The question is which of 10 crystals of four elements has a band gap of 4.92 eV, within 0.10 eV. The band gap is calculated for one candidate at a time with mBJ in VASP. Relaxation of the crystal structures had been done beforehand with PBE.

Each candidate's mean atomic mass, known beforehand, appears in the table below.

| candidate | mean atomic mass (u) |
|---|---|
| ScAl2GaO6 (R3) | 26 |
| Sb2AsPO10 (C2) | 36 |
| MgZr2ZnO6 (R3) | 37 |
| KScHf2O6 (Pmm2) | 54 |
| Ba2ZrTiO6 (Amm2) | 51 |
| Zr2HfTiO8 (Cmmm) | 45 |
| ZnAl4CdO8 (F-43m) | 30 |
| Mg2Zn5SeS6 (R3m) | 46 |
| TaAlSn2O6 (P4/mmm) | 54 |
| GaCuTeSe (Cc) | 85 |

Earlier results for crystals of four elements show that those with a higher mean atomic mass mostly have a smaller band gap, and this guides the choice.

The first candidate is Sb2AsPO10, with a band gap of 3.73 eV.

With the result too low, ScAl2GaO6 is chosen for its lower mean atomic mass of 26 u. It yields 6.09 eV.

According to a straight line through the last two points, a mean atomic mass of about 31 u should meet the target. The closest remaining choice, ZnAl4CdO8 at 30 u, gives 4.91 eV.

Here the search stops, since this crystal meets the target within the tolerance.